Which of 10 crystals that contain selenium has a longitudinal speed of sound of 3.796 km/s, within 0.050 km/s? I calculate the longitudinal speed of sound with PET-OMAD-S in UPET 0.3.1, one candidate at a time.

From earlier calculations, I already have the volume per atom for every candidate:

```
candidate           volume per atom (Å³)
Cd6Se5S (P31m)                      27.6
Hg2SeS (P3m1)                       27.0
PtSn3SeS7 (R3m)                     22.8
K4SeS (P4/mmm)                      34.8
Zn2HgTe2Se (I-4m2)                  28.1
Ge8Se5S3 (P2/m)                     20.6
HgCdSe2 (P-4m2)                     28.5
Mg2ZnCd4Se7 (R3m)                   26.7
ZrSe2 (P2_1/c)                      22.4
Mg5Se2S3 (I-4m2)                    23.9
```

Among crystals that contain selenium, those with a larger volume per atom have mostly shown a lower longitudinal speed of sound in earlier results. I relied on this when selecting candidates.

1. I start with HgCdSe2, whose longitudinal speed of sound comes out at 3.203 km/s.
2. The result is too low. I move to a smaller volume per atom and try Mg5Se2S3 (23.9 Å³), which gives 5.239 km/s.
3. Drawing a straight line through the last two results, I expect the target at a volume per atom of about 27.2 Å³. Hg2SeS, with 27.0 Å³, is nearest and gives 3.020 km/s.
4. The last two results, joined by a straight line, suggest a volume per atom of about 25.9 Å³. I take Mg2ZnCd4Se7 (26.7 Å³) as the nearest candidate left and get 3.770 km/s.

So this crystal is the one I was looking for, found after four runs.